We sought the pressure at which the band gap of NaCl (rock salt) reaches 4.924 eV, within 0.020 eV, using LDA calculations in Elk. The crystal structures had previously been relaxed with r2SCAN. Runs are available at 0, 1, 2, 3 and 4 GPa and at no other settings.

The initial setting of 4 GPa results in 5.274 eV. Since the first run was made at an extreme setting and the value obtained was too high, the remaining settings all lie on one side. Of these, 3 GPa is the next, and it gives 5.171 eV. The last two values, joined by a straight line, point to about 0.6 GPa. Since 1 GPa is the closest available setting, it was used next and gives 4.935 eV. As this falls within the tolerance, the search stops, having taken three runs in total.